# Picking a candidate from crystals of space group C2/m with a given formation energy

We have 11 crystals of space group C2/m and want the one whose formation energy is -1.893 eV/atom, give or take 0.060 eV/atom. Each candidate is calculated separately with r2SCAN in VASP.

The mean atomic mass is already known for every candidate, as listed below.

```
candidate	mean atomic mass (u)
Al5InN6	28
TaW3Si8	80
Mg2TaN3	45
LuYO3	62
CrW7	167
Mg3ZnW4N8	62
LaGaAu2O4	83
Sc4In3N7	44
Ta3NbC2	110
NaSbS2	52
NaLiCO3	15
```

Looking at earlier results for crystals of space group C2/m, the ones with a higher mean atomic mass mostly show a higher formation energy, so the mean atomic mass serves as a guide in the choice.

First up is NaSbS2, with a formation energy of -0.793 eV/atom. Too high. A lower mean atomic mass should help, so NaLiCO3 is next, with a mean atomic mass of 15 u, and it gives -1.875 eV/atom. NaLiCO3 meets the target with -1.875 eV/atom, after two runs.